We want the in-plane stress of ZrHfMo2N4 (P-6m2) to come to -12.98 GPa, give or take 1.00 GPa, and we look for the biaxial strain in the (0001) plane that does this. Each run is a PET-OMat-S calculation in UPET. We can only run the calculation at the following settings: -2, -1, +1 and +2 %.

The first run, at +1 %, gives 5.48 GPa. The current value is too high, and since more stretching needs more tensile stress, we choose -2 % for the next run. It yields -12.34 GPa. With this, we are within the tolerance of the target, and no further runs are needed.